## Determination of the pressure that gives Sr2TiSnO6 (I4/m) a specified static permittivity

At which pressure does the static permittivity of Sr2TiSnO6 (I4/m) come to 30.16, within 0.40? Calculations with PBE, performed in VASP, are used to answer this. Only the following settings can be evaluated: 0, 2, 4, 6 and 8 GPa.

A first calculation at 0 GPa yields 35.44. With the first run at the limit of the range giving too high a value, the remaining settings all lie on one side of it. Of these, 4 GPa is taken next. The result is 30.07. The result is close enough to the target, and the search stops after two runs. Interpolated between the runs, the setting for exactly 30.16 is about 3.93 GPa.